### Finding the biaxial strain in the (0001) plane at which Li2HfMoO6 (R3) reaches a target in-plane stress

At which biaxial strain in the (0001) plane does the in-plane stress of Li2HfMoO6 (R3) reach −4.0 GPa, within 0.5 GPa? This question is answered by calculations with PBEsol in VASP 6.6.1. Runs are available at -1.6, -0.8, +0.8 and +1.6 % and at no other settings.

Starting at +0.8 %, the value comes out as 2.4 GPa. Because the current value is too high and more stretching needs more tensile stress, the setting is moved accordingly. The run at −0.8 % gives −2.5 GPa. A straight line through the last two runs reaches the target at about −1.29 %. The nearest available setting is −1.6 %, which gives −5.1 GPa. The search ends without a setting that meets the tolerance. Between the neighbouring settings −1.6 % and −0.8 % the result passes the target of −4.0 GPa, yet both results lie outside the tolerance. The best available is −1.6 %, which gives −5.1 GPa, and a straight-line estimate puts the target at about −1.26 %.